**Finding the biaxial strain in the (100) plane that gives ReMo3Se3S5 (Cm) a target in-plane stress**

This page tracks a search for the biaxial strain in the (100) plane that brings the in-plane stress of ReMo3Se3S5 (Cm) to -5.684 GPa within 0.500 GPa, with each run done in VASP at the PBE+D3(BJ) level. Only the settings -2.4, -1.2, +1.2 and +2.4 % are available for runs, so the search is limited to these.

The first run, at +1.2 %, gives 2.437 GPa. Our current value is too high. Physics points the way here: more stretching needs more tensile stress. Following that, we moved to -1.2 % and obtained -2.711 GPa. A linear estimate based on the last two runs suggests about -2.6 %, so the next run is at -2.4 %, which comes out at -5.420 GPa. The result is within the tolerance, which completes the search after three runs.